Which of 13 crystals that contain oxygen has a mean nearest-neighbour distance of 2.0265 Å, within 0.0100 Å? To answer this, the mean nearest-neighbour distance is calculated for one candidate at a time with MACE-MPA-0+D3(BJ) in MACE.

The table below gives the known mean atomic mass of each candidate.

```
candidate              mean atomic mass (u)
Mg2SiO4 (spinel)                      20.10
SiGeSn2O8 (P-1)                       38.84
Zr3TiO8 (C222)                        37.46
Al2O3 (Pbcn)                          20.39
ZnCdSiO4 (I2_12_12_1)                 38.55
LaNbO4 (C2/c)                         49.30
LaNbSi2O8 (I-4m2)                     34.66
LaTaO4 (Cmc2_1)                       63.98
NaCa2LiSi2H2O8 (P1)                   18.52
LaYTa2O8 (C2)                         59.81
SiGeSn2O8 (Pmmm)                      38.84
Ru2Bi2O7 (Fd-3m)                      66.55
Cd3SiO5 (P4/nmm)                      49.48
```

The choice is guided by earlier results for crystals that contain oxygen: within that group, those with a higher mean atomic mass mostly show a larger mean nearest-neighbour distance. The search starts with Ru2Bi2O7, which gives 2.0709 Å. This is too high, so the next candidate has a lower mean atomic mass: LaYTa2O8, with 59.81 u. It gives 1.9870 Å. A linear estimate based on the last two results puts the required mean atomic mass at about 62.98 u. The nearest candidate left is LaTaO4, with 63.98 u, and the calculation gives 2.0315 Å. The search therefore ends here, after three runs, with this crystal as the answer.